Among 12 crystals that contain indium, one with a volume per atom of 14.8 Å³ within 0.7 Å³ is sought. PBE calculations in the unnamed plane-wave code, one candidate at a time. Mean atomic mass, already known, for each candidate:

```
candidate            mean atomic mass (u)
GaIn2N3 (Imm2)                       56.9
In3Au2Pd (R3m)                      140.8
ScGaInN3 (C2/m)                      45.3
TaInO4 (Cmmm)                        60.0
CuInS2 (P6_3/mmc)                    60.6
MgGaInO4 (R3m)                       39.0
Sc4AlInN6 (Cmmm)                     33.8
GaInSbAs (P222_1)                    95.3
GaInB2N4 (P3m1)                      32.8
In4Sb3As (I-42m)                    112.4
Ga3InSb2As2 (P3m1)                   89.7
Na8InHg3Pb4 (P-6m2)                 108.1
```

In earlier results for crystals that contain indium, mean atomic masses and volumes per atom mostly rise together: a higher mean atomic mass usually means a larger volume per atom. This guides the choice.

Ga3InSb2As2 first. Its volume per atom comes out as 28.4 Å³.

The value is above the target, so the next candidate has a lower mean atomic mass. This is GaInB2N4 (32.8 u), which gives 9.7 Å³.

By a straight line through the last two results, the target lies near a mean atomic mass of 48.3 u. ScGaInN3, at 45.3 u, comes nearest and gives 11.5 Å³.

A straight line through the last two results puts the target at a mean atomic mass of about 68.2 u. Nearest among those left is CuInS2 (60.6 u), giving 23.6 Å³.

The last two results, joined linearly, point to a mean atomic mass of about 49.5 u. Of those left, GaIn2N3 is closest (56.9 u). Result 14.5 Å³.

Close enough to 14.8 Å³, so this is the crystal sought.